The question is which of 14 crystals that contain boron reaches a band gap of 1.9 eV, with a tolerance of 0.2 eV. PBE calculations in GPAW test one candidate at a time. Geometries come from a prior relaxation with r2SCAN.

Each candidate comes with a known mean atomic mass:

```json
[
  {"candidate": "ScNbB2 (Pmc2_1)", "mean atomic mass (u)": 40},
  {"candidate": "AlGa2BN4 (Pm)", "mean atomic mass (u)": 29},
  {"candidate": "SrTi2B2O7 (R32)", "mean atomic mass (u)": 26},
  {"candidate": "BNO4 (P3_121)", "mean atomic mass (u)": 15},
  {"candidate": "Al2InBSb2As2 (Amm2)", "mean atomic mass (u)": 72},
  {"candidate": "B6Sb2P3N (P3m1)", "mean atomic mass (u)": 35},
  {"candidate": "B6O (R-3m)", "mean atomic mass (u)": 12},
  {"candidate": "Al2B2AsP3 (Amm2)", "mean atomic mass (u)": 30},
  {"candidate": "CuBSe2 (I-42d)", "mean atomic mass (u)": 58},
  {"candidate": "ScAlBN3 (P-3m1)", "mean atomic mass (u)": 21},
  {"candidate": "NiB (Pnma)", "mean atomic mass (u)": 35},
  {"candidate": "ScGaBN3 (P-3m1)", "mean atomic mass (u)": 28},
  {"candidate": "AlIn2BSb2As2 (Amm2)", "mean atomic mass (u)": 83},
  {"candidate": "SrAl2B2O7 (R32)", "mean atomic mass (u)": 23}
]
```

The choice rests on earlier results for crystals that contain boron, in which a higher mean atomic mass mostly comes with a smaller band gap.

ScGaBN3 comes first. Its band gap is 0.7 eV. Since the value is too low, B6O follows, with its lower mean atomic mass of 12 u. The result is 1.9 eV. It is therefore the crystal that was sought, and no further candidates need checking.